Calculations with PET-OMat-S+D3(BJ), performed in UPET 0.3.1, are used to determine the share of Mo replaced by W at which the density of MoTeSe (R3m) equals 7.7 g/cm³ to within 0.1 g/cm³. Within this study, a crystal can be evaluated at 0, 33.3, 66.7 and 100 % only.

The first run, at 66.7 %, gives 9.1 g/cm³.

As the result exceeds the target and its dependence on the setting is not yet known, a second point is taken at 0 %, which gives 7.7 g/cm³.

The result lies within the tolerance, so the search is concluded.